We ask at which strain along [111] under uniaxial stress the minimum optical phonon frequency of BN (zinc blende) reaches 956.12 cm⁻¹, within 5.00 cm⁻¹, and answer with PBEsol calculations in VASP. We treat the settings as a discrete list: -3, -1.5, +1.5 and +3 %. A run at any value outside this list is not possible.

The first run, at -3 %, gives 1052.30 cm⁻¹. Our first choice is the setting at one end of the range, and the result is too high. Only one side is left to search. We continue with -1.5 %, which gives 1049.82 cm⁻¹. The direction is right and the step too short, so we continue to +3 % and obtain 954.08 cm⁻¹. We are now within the tolerance, so no further run is needed. The search takes three runs in total.